## The volume per atom of crystals with the wurtzite structure and a search for a chosen value

In this part I wanted to find out which of 9 crystals with the wurtzite structure has a volume per atom of 24.88 Å³, within 0.70 Å³. I calculated the volume per atom for one candidate at a time with PBE+D4 in the unnamed code. For every candidate the mean atomic mass was known beforehand, as shown in the table.

```
candidate  mean atomic mass (u)
GaN                       41.87
InAs                      94.87
SiC                       20.05
GaAs                      72.32
CdSe                      95.69
ZnS                       48.72
BN                        12.41
AlN                       20.49
CdS                       72.23
```

My choice was guided by a trend in earlier results for crystals with the wurtzite structure: those with a higher mean atomic mass mostly also have a larger volume per atom.

My first calculation was for ZnS, with a result of 19.45 Å³. This was too low, so I chose a crystal with a higher mean atomic mass next: CdS, whose mean atomic mass is 72.23 u. It gave 25.10 Å³. That meets the target of 24.88 Å³ within the tolerance, so this is the crystal I wanted, found after two runs.